The question is at which pressure the change in volume per atom of SiC (P6_3mc) reaches −1.1 %, within 0.1 %. Calculations with PBEsol in VASP answer it. Runs are possible only at the following settings: 2.5, 5, 7.5 and 10 GPa.

The first run is made at 10 GPa. It gives −4.1 %. Step one took the extreme setting. The value came out too low. This leaves settings on a single side. 7.5 GPa is chosen next. The result is −3.1 %.

By a straight line through the last two points, the target lies near 2.5 GPa. 2.5 GPa is the nearest setting available. It yields −1.1 %. This matches the target of −1.1 % closely enough. The search ends.